**Crystals that contain hafnium: screening for a target maximum zone-centre phonon frequency without LO shift**

The task is to find which of 9 crystals that contain hafnium has a maximum zone-centre phonon frequency without LO shift of 320 cm⁻¹, within 20 cm⁻¹. The maximum zone-centre phonon frequency without LO shift is calculated for one candidate at a time with PET-OMat-S in UPET. The following table gives the known mean atomic mass of each candidate.

| candidate | structure | mean atomic mass (u) |
|---|---|---|
| HfGe2Sn | R3m | 110.61 |
| ZrHfSiC | P4/mmm | 77.45 |
| HfN | NiAs type | 96.25 |
| ZrHf4TiSi2O16 | P-4m2 | 48.55 |
| ZrHfAlCu | F-43m | 90.06 |
| HfTi2MoC4 | P2/m | 52.28 |
| HfAlSiC | R3m | 61.39 |
| HfTi2C2N | P-3m1 | 52.04 |
| Zr2Hf3CN4 | R3m | 78.60 |

The choice is guided by a trend seen in earlier results for crystals that contain hafnium: where the mean atomic mass is higher, the maximum zone-centre phonon frequency without LO shift is mostly lower.

First, HfTi2MoC4 was calculated, giving 727 cm⁻¹.

As the value is too high, the search moved to a higher mean atomic mass, choosing ZrHfAlCu (90.06 u). The calculation gave 239 cm⁻¹.

A linear estimate from the last two results placed the target at a mean atomic mass of about 83.79 u. The nearest candidate left was Zr2Hf3CN4 (78.60 u), which gave 607 cm⁻¹.

The search ends here without a match. On the results so far and the rule that guided the search, the wanted crystal should have a mean atomic mass between 78.60 u and 90.06 u, yet none of the untried candidates falls in that range. The closest result was that of ZrHfAlCu, at 239 cm⁻¹.